Using the unnamed code with PBEsol, we calculate the transverse speed of sound of 12 crystals that contain nickel one at a time, until one reaches 2.6 km/s within 0.1 km/s. The following table gives the volume per atom for each candidate, as obtained in earlier calculations.

```
candidate         structure  volume per atom (Å³)
Ti2Al2NiCu2Pt         P-4m2                 13.44
AlNiRu                 P3m1                 12.60
HfNi2           cubic Laves                 13.30
AlNi3            Cu3Au type                 10.90
ZrNi6Si4              P-6m2                 11.95
NiPtGe                 Pmmn                 13.67
NiPtAs4              P2_1/c                 16.70
Mg4NiO5                C2/m                  9.24
Al3FeNi4               Cmmm                 11.53
In2Ni3Sn              P-6m2                 16.76
NiCuAg2Sn4             C2/m                 19.80
HfNiGe         half-Heusler                 16.19
```

Among crystals that contain nickel, a larger volume per atom has mostly gone together with a lower transverse speed of sound in earlier results. This helps us decide which candidate to try next.

The calculation for ZrNi6Si4 comes first and gives 3.5 km/s.

The result is above the target. We therefore choose a candidate with a larger volume per atom, namely HfNiGe at 16.19 Å³, and obtain 2.9 km/s.

This is too high, so we turn to a crystal with a larger volume per atom: In2Ni3Sn, whose volume per atom is 16.76 Å³. It gives 2.6 km/s.

This is close enough to the target, so we have found the crystal in question.